Target: a minimum direct gap of 3.33 eV for K2SrH2Br2 (P4/mmm), within 0.02 eV. Setting varied: pressure. Method: r2SCAN+D3(BJ) in VASP 6.6.1. Only the settings 0, 2, 4 and 8 GPa can be used here, so any value in between has to be judged from these runs.

The first run, at 8 GPa, gives 3.08 eV. Starting from an extreme setting, the first result was too low. Settings on that side are exhausted by definition, so we move inward to 2 GPa. The result there is 3.32 eV. That meets the target within the tolerance, which ends the search after two runs.